At what biaxial strain in the (001) plane does the strain normal to the plane of ZrHf3O8 (P-4m2) come to −0.906 %, within 0.100 %? Calculations with PBE in GPAW 26.7.0 provide the answer. Only a fixed set of settings could be run, namely -2.4, -1.2, +1.2 and +2.4 %.

My first calculation was made at −1.2 % and gave 0.545 %. The last result was too high, and because a crystal that is stretched in a plane usually gets thinner across it, the following run used +1.2 %. It returned −0.456 %.

From a straight line through the previous two runs, I estimated about +2.3 %. The nearest setting available was +2.4 %, where the value came out as −0.837 %. With this value inside the tolerance, I ended the search, having made three runs.